In this exercise we search among 12 crystals that contain gallium for one whose formation energy is -2.6509 eV/atom within 0.1000 eV/atom. Each candidate is calculated in turn with MACE-MPA-0+D3(BJ) in MACE. We start from what earlier calculations have already established, namely the mean nearest-neighbour distance of each candidate, given in the table that follows.

<table>
<tr><th>candidate</th><th>structure</th><th>mean nearest-neighbour distance (Å)</th></tr>
<tr><td>GaIn4As5</td><td>R3m</td><td>2.595</td></tr>
<tr><td>ScGa2InO6</td><td>Cm</td><td>1.950</td></tr>
<tr><td>AlGaAg2O4</td><td>R-3m</td><td>2.008</td></tr>
<tr><td>GaIn7As2P6</td><td>Pm</td><td>2.522</td></tr>
<tr><td>Al3GaO6</td><td>Pm</td><td>1.877</td></tr>
<tr><td>AlGaO3</td><td>R-3</td><td>1.885</td></tr>
<tr><td>Ga2O3</td><td>Cmcm</td><td>1.968</td></tr>
<tr><td>ScGaIn2As4</td><td>P3m1</td><td>2.578</td></tr>
<tr><td>AlGaO3</td><td>Pmn2_1</td><td>1.750</td></tr>
<tr><td>GaInTeSe</td><td>P-3m1</td><td>2.631</td></tr>
<tr><td>ScAlGa2N4</td><td>P-42m</td><td>1.939</td></tr>
<tr><td>AlGaO3</td><td>R3c</td><td>1.885</td></tr>
</table>

Earlier results for crystals that contain gallium show that those with a larger mean nearest-neighbour distance mostly have a higher formation energy, and we use this to guide the choice among the candidates.

The first candidate is ScGa2InO6, and its formation energy comes out as -2.3394 eV/atom. The value lies above the target, so the next candidate should have a smaller mean nearest-neighbour distance. We take Al3GaO6, with 1.877 Å, and obtain -2.8925 eV/atom. Since the result is too low, we choose ScAlGa2N4, whose mean nearest-neighbour distance of 1.939 Å is larger. The calculation gives -1.0610 eV/atom. This is too high, so we turn to a crystal with a smaller mean nearest-neighbour distance: AlGaO3 (R-3), whose mean nearest-neighbour distance is 1.885 Å. It gives -2.6698 eV/atom. This crystal is therefore the one we were looking for.